## Finding the biaxial strain in the (001) plane that gives MnNiO2 (P2/m) a target in-plane stress

At which biaxial strain in the (001) plane does the in-plane stress of MnNiO2 (P2/m) reach 4.677 GPa, within 0.900 GPa? We answer this with a series of rigid-ion Morse calculations in LAMMPS 22 Jul 2025. Runs were possible at -3, -1.5, +1.5 and +3 % and at no other settings, which limits the question to these points.

Starting at −3 %, the calculation returns −11.340 GPa. The value so far was too low. Because more stretching needs more tensile stress, the next run used +1.5 %, which gave 4.091 GPa. This meets the target of 4.677 GPa within the tolerance, and the search stops.